This search aimed to find the pressure that brings the mean nearest-neighbour distance of Mg3ZnO4 (Pm-3m) to 2.0619 Å, within 0.0030 Å. All runs used PBEsol in VASP 6.6.1. Calculations could be set up at 0, 5, 10, 15 and 20 GPa and at no other settings.

The search began at 0 GPa. The result was 2.1140 Å. Because pressure usually brings the atoms closer together and the last result was too high, the next setting followed directly: 10 GPa. Its run gave 2.0768 Å. The last two runs, joined by a straight line, pointed to about 14.0 GPa. The next run was at 15 GPa, the nearest available setting, and gave 2.0611 Å. The value was within the tolerance, so we stopped after three runs.